For PbTiO3 (cubic perovskite), the pressure was sought at which the density equalled 8.343 g/cm³ to within 0.020 g/cm³. The density was calculated with PBE using SIESTA 5.4.2. No settings other than 0, 2.5, 5 and 7.5 GPa could be used for the runs.

Starting at 0 GPa, the calculation gave a value of 8.021 g/cm³.

The current value was too low, and because pressure raises the density, the search turned to the side this implied. At 2.5 GPa the result was 8.134 g/cm³.

The last two results, joined by a straight line, pointed to roughly 7.1 GPa. Since 7.5 GPa was the nearest available setting, the run was made there, giving 8.337 g/cm³.

This value satisfied the tolerance set for the target, and the search finished after three runs in total.